**Matching a minimum direct gap within crystals that contain antimony**

Among 11 crystals that contain antimony, one with a minimum direct gap of 2.62 eV (tolerance 0.10 eV) is wanted. Candidates are calculated singly with LAK in VASP 6.6.1. For each candidate, the volume per atom is already known from previous calculations:

```
candidate	volume per atom (Å³)
NaLi2Sb (Heusler)	19.934
KSbO3 (R-3)	15.431
Sr3Si2Sb4 (C2/c)	34.265
Ca2BiSbO6 (C2/m)	14.198
YSb (zinc blende)	43.778
GaAlSb2 (P-4m2)	30.710
Cs2AgSbBr6 (Fm-3m)	36.669
CaSb2O6 (P-31m)	13.475
Al3GaSbAs3 (Ima2)	25.357
IrSbS (P2_13)	19.546
Al4SbAs3 (Pmm2)	25.216
```

For crystals that contain antimony, earlier results link a larger volume per atom to a smaller minimum direct gap in most cases. This trend guides which candidate is tried next.

The first candidate is YSb, with a minimum direct gap of 1.86 eV. That is too low, so a crystal with a smaller volume per atom comes next: Sr3Si2Sb4, with a volume per atom of 34.265 Å³. It gives 0.94 eV. The result for Sr3Si2Sb4 moved away from the target, against the rule of thumb, so the volume per atom is not all that counts. Since the value is too low, we choose NaLi2Sb, whose volume per atom is smaller at 19.934 Å³. The result is 2.61 eV. With this result, the sought crystal is found and the search is complete.